The task is to find, among 13 crystals that contain magnesium, one with a minimum direct gap of 4.520 eV ± 0.100 eV. The candidates are calculated one after another with HSEsol in VASP. The structures were not relaxed with the method used here but were obtained earlier with PBEsol.

The mean atomic mass of each candidate is already known and listed below.

```
candidate,mean atomic mass (u)
Mg4SiSnO8 (I-4),26.6
MgTe (wurtzite),76.0
Mg2SeS (P-4m2),39.9
MgAs2O6 (P4_2/mnm),30.0
MgZn2Pb3Te6 (P3m1),128.5
MgZnAl4O8 (F-43m),23.3
MgS (rock salt),28.2
Mg2HfTiO6 (P4/mmm),37.1
Mg2CrSeO8 (Amm2),25.6
MgHgTeSe (Pmm2),107.9
Mg6TeSeS4 (P3m1),40.1
MgSiN2 (R3m),20.1
MgSnO3 (R-3),38.2
```

For crystals that contain magnesium, earlier results suggest that a higher mean atomic mass usually comes with a smaller minimum direct gap, so the choice follows that trend. For MgZn2Pb3Te6, chosen first, the result is 1.188 eV. Since the value falls short of the target, we turn to a crystal with a lower mean atomic mass, Mg6TeSeS4 (40.1 u). Its result is 1.962 eV. The result is below the target. The next candidate should have a lower mean atomic mass, and MgZnAl4O8 (mean atomic mass 23.3 u) gives 6.222 eV. From a linear estimate, the target corresponds to a mean atomic mass of roughly 30.0 u. We therefore calculate MgAs2O6, whose mean atomic mass of 30.0 u is nearest to this, and obtain 2.392 eV. The last two points, taken on a straight line, give about 26.3 u as the mean atomic mass for the target. The nearest remaining crystal is Mg4SiSnO8, at 26.6 u, and it yields 4.544 eV. With a result this close to 4.520 eV, this crystal is the one looked for, and the search is complete.